The aim is the strain along [110] under uniaxial stress at which Zr4CN2 (I4/mmm) has a mean nearest-neighbour distance of 2.2659 Å (tolerance 0.0006 Å). Runs were done with PET-OMat-S in UPET. There are no runs outside 0, +1, +2 and +3 %, so intermediate settings cannot be checked.

At 0 % the result is 2.2727 Å.

Too high at the extreme setting means the remaining settings are all on one side. The next run uses +2 % and returns 2.2657 Å.

This meets the target within the tolerance. Total: two runs.